The aim is to find which of 12 single layers has an ionisation energy of 4.62 eV, within 0.08 eV. The ionisation energy is calculated for one candidate at a time with HSE03 in VASP. Geometries come from a prior relaxation with rev-vdW-DF2.

For each candidate, the band gap from earlier calculations is given below.

| candidate | band gap (eV) |
|---|---|
| Sn2TeSe | 0.6 |
| ZrSn2Se6 | 0.8 |
| Sn2SeS | 1.3 |
| GeS | 2.2 |
| Ge2TeSe | 0.8 |
| GeSe | 1.4 |
| BN | 5.4 |
| Sc2Ge2S5 | 1.4 |
| CrCl3 | 3.7 |
| GeBi2Te4 | 1.3 |
| BAs | 1.1 |
| Pb2TeSe | 1.2 |

Among single layers, a larger band gap has mostly gone with a higher ionisation energy in earlier results. The choice of candidates follows this trend. Starting with GeBi2Te4, the result is 5.45 eV. The result is too high, so the next candidate has a smaller band gap: Sn2TeSe, at 0.6 eV. It gives 4.13 eV. The result is too low, so the next candidate has a larger band gap: Pb2TeSe, at 1.2 eV. It gives 4.59 eV. The result matches the target of 4.62 eV within the tolerance, so this crystal is the one sought.